**Matching a wanted volume per atom within a set of crystals of space group C2/c**

Which of 9 crystals of space group C2/c has a volume per atom of 15.75 Å³, within 0.70 Å³? The volume per atom is calculated for one candidate at a time, with r2SCAN in VASP 6.6.1. The mean atomic mass is known for all candidates. It is listed below.

| candidate | mean atomic mass (u) |
|---|---|
| K2As4S7 | 46.33 |
| K2P4S7 | 32.81 |
| K2Bi4S7 | 87.58 |
| NaMgGaO3 | 27.50 |
| K2Sb4S7 | 60.74 |
| LiSbS2 | 48.21 |
| K2CO3 | 23.03 |
| TaAsO5 | 47.98 |
| MgSiO3 | 20.08 |

We choose candidates using a trend in earlier results for crystals of space group C2/c. In these, the volume per atom is mostly larger when the mean atomic mass is higher. First, MgSiO3 is calculated. The result is 10.72 Å³. Since the value is too low, we move to a higher mean atomic mass. The candidate is K2P4S7 (32.81 u), which gives 25.64 Å³. Joining the last two results by a straight line points to a mean atomic mass near 24.37 u. K2CO3 is nearest among those left, with 23.03 u, and gives 15.51 Å³. This crystal meets the target. The search took three runs.